**Locating the share of As replaced by Sb at which AlAs (zinc blende) attains a prescribed entropy at 298 K**

The question here is at which share of As replaced by Sb the entropy at 298 K of AlAs (zinc blende) reaches 31.1 J/(K·mol of atoms), within 0.2 J/(K·mol of atoms), and calculations with PET-OMAD-S in UPET 0.3.1 are used to answer it. It should be kept in mind that the available settings are restricted to 0, 25, 50, 75 and 100 %, and no calculation can be performed between or beyond them.

A first calculation at 0 % yields 28.1 J/(K·mol of atoms). The search began at an end of the available settings, where the result proved too low. With every remaining option on the opposite side, the natural next step was 50 %, and it produced 30.6 J/(K·mol of atoms). Moving on in the same direction, as the last step did not go far enough, we reach 75 %, where the calculation gives 31.8 J/(K·mol of atoms). Between 50 % and 75 % there is no further setting to try, and neither of them brings the result within the tolerance of the target. The closest approach is that of 50 %, which gives 30.6 J/(K·mol of atoms). If the result varied linearly between the two, it would reach 31.1 J/(K·mol of atoms) at about 60 %.